The search covers 10 single layers and stops at one whose electron affinity is 3.471 eV, within 0.050 eV. Calculations use HSE06+D3(BJ) in VASP, one candidate per run. The crystal structures were relaxed beforehand with a different method, PBE+D3(BJ).

The following table lists the band gap for each candidate, taken from earlier calculations.

| candidate | band gap (eV) |
|---|---|
| GaS | 3.36 |
| Sb2Te2Se | 0.99 |
| PbO | 3.70 |
| BiSbBr6 | 3.30 |
| Bi2Se2S | 1.55 |
| Bi2S3 | 1.76 |
| CdI2 | 3.44 |
| As2Se3 | 1.23 |
| InS | 2.84 |
| Bi2Te3 | 1.51 |

In single layers, the electron affinity is mostly smaller when the band gap is larger, as earlier results show. The search uses this trend to pick candidates. The search starts with Bi2Te3, which gives 4.229 eV. The result lies above the target. Next is InS, whose band gap of 2.84 eV is larger, and the calculation gives 4.115 eV. Since the value is above the target, a crystal with a larger band gap is chosen next. This is CdI2, at 3.44 eV, and it gives 3.520 eV. That is within the tolerance, which ends the search with this crystal.